This search looks for the thickness of a film with (110) faces that gives NaC (I4_1/acd) a minimum direct gap of 3.365 eV. The tolerance is 0.010 eV. Each run uses PBE in GPAW 26.7.0. Only 4.8, 7.2, 9.6 and 12 Å can be used. Other settings are not available for runs.

A first calculation at 7.2 Å gives 3.395 eV.
Too high so far. To find the direction, the next run is at 4.8 Å. The result is 3.724 eV.
The last step went the wrong way. The next run is at 12 Å, on the other side. It gives 3.231 eV.
The target falls between the values at 7.2 Å and 12 Å. The next run goes in between, at 9.6 Å. The result is 3.369 eV.
The result meets the target of 3.365 eV within the tolerance. The search stops after four runs.